Our task concerns CoBiO3 (P4mm). We look for the strain along [110] under uniaxial stress at which its volume per atom is 11.760 Å³, within 0.006 Å³. The calculations use PBE and run in VASP. Keep in mind that only a few settings are available. They are -4.5, -3, -1.5 and 0 %.

Our starting point is 0 %. There the calculation gives 11.847 Å³. The current value is too high. Here the physics helps, since stretching a crystal usually gives it more volume. The next setting is therefore -1.5 %. It gives 11.804 Å³.

A linear estimate from the last two runs points to about -3.0 %. We cannot use that exact value. The closest setting is -3 %, and it gives 11.762 Å³. This value lies within the tolerance. The search ends after three runs.

Here are all the runs from this text, one per row, in the order they were made.

| strain (%) | volume per atom (Å³) |
|---|---|
| 0 | 11.847 |
| -1.5 | 11.804 |
| -3 | 11.762 |